### Finding a target band gap among crystals of two elements

Candidates come from a set of 10 crystals of two elements, and LDA+U calculations in SIESTA 5.4.2 give the band gap of each in turn until one reaches 2.12 eV, within 0.10 eV. We already know the mean atomic mass of each candidate. The values follow.

```
candidate  structure  mean atomic mass (u)
NiF2          rutile                    32
TiO2            Pbcn                    27
MoO3            Ama2                    36
SnO2          rutile                    50
TiO2        I4_1/amd                    27
NiO        rock salt                    37
ZnF2          rutile                    34
TiO2          rutile                    27
MnO             R-3m                    35
FeF2          rutile                    31
```

The search draws on earlier results for crystals of two elements, which show that a higher mean atomic mass mostly comes with a smaller band gap.

First, we calculate MoO3 and obtain 1.32 eV.

To bring the result up toward the target, we choose a lower mean atomic mass: FeF2 with 31 u, giving 2.11 eV.

With this result, the crystal matches the target, and the search finishes.